We seek the biaxial strain in the (0001) plane at which CrAgTeSe (R3m) has a volume per atom of 24.364 Å³, within 0.060 Å³. The calculations use SevenNet-0 in SevenNet 0.13.0. The available settings are -1.5, 0, +1.5 and +3 %. No others can be used.

A run at −1.5 % comes first. It returns 23.189 Å³.

The value so far is too low. We know that stretching a crystal usually gives it more volume. The next setting is therefore +1.5 %. It gives 24.024 Å³.

Draw a straight line through the last two points. It meets the target near +2.7 %. At +3 %, the closest setting, we get 24.394 Å³.

That lies within the tolerance. The search took three runs.